A target transverse strain of −0.269 % for BaCdBiF (P4/nmm), within 0.050 %, is approached by varying the strain along [001] under uniaxial stress, with each run computed using PBE in VASP. Calculations were restricted to -2, -1, +1 and +2 %.

An initial run at −1 % yields 0.270 %.

The current value was too high. Given that a crystal that is stretched in one direction usually shrinks across it, a run at +1 % was carried out, and −0.262 % was found.

This satisfies the target of −0.269 %: at +1 %, a value of −0.262 % is obtained after two runs.